**Screening of crystals that contain aluminium for a given minimum direct gap**

From a set of 12 crystals that contain aluminium, a crystal with a minimum direct gap of 3.57 eV, within 0.10 eV, is to be found. For this, revTPSS calculations in VASP are carried out on one candidate after another.

The mean nearest-neighbour distance of each candidate is known from earlier calculations and is listed below.

| candidate | structure | mean nearest-neighbour distance (Å) |
|---|---|---|
| AlIn2SbAs2 | Imm2 | 2.56 |
| Al4SbAsP2 | Pmm2 | 2.44 |
| AlN | rock salt | 2.03 |
| Al2SbP | R3m | 2.45 |
| NbAlO4 | P-4m2 | 1.91 |
| Al2InAsP2 | I-4m2 | 2.43 |
| ScAlGa2O6 | R3 | 1.93 |
| AlAgTe2 | I-42d | 2.67 |
| Al2O3 | R3m | 1.87 |
| Mg2NbAlO6 | Fm-3m | 2.03 |
| Al4SbAs3 | P-43m | 2.50 |
| Al3In2As3P2 | Imm2 | 2.46 |

The choice of the next candidate is guided by earlier results for crystals that contain aluminium, in which a larger mean nearest-neighbour distance is mostly accompanied by a smaller minimum direct gap.

The first calculation concerns Mg2NbAlO6. Its minimum direct gap comes out at 1.60 eV.

Because the result lies below the target, the choice falls on a crystal with a smaller mean nearest-neighbour distance, namely Al2O3 (1.87 Å). The calculated value is 4.11 eV.

A straight line through the last two results puts the target at a mean nearest-neighbour distance of about 1.90 Å. Of the remaining candidates, NbAlO4 comes closest (1.91 Å), and it gives 2.30 eV.

This concludes the search without a suitable crystal. The computed values, read together with the search rule, indicate that the wanted mean nearest-neighbour distance lies between 1.87 Å and 1.91 Å. The list of untried candidates contains none in that range. The nearest result was 4.11 eV, found for Al2O3.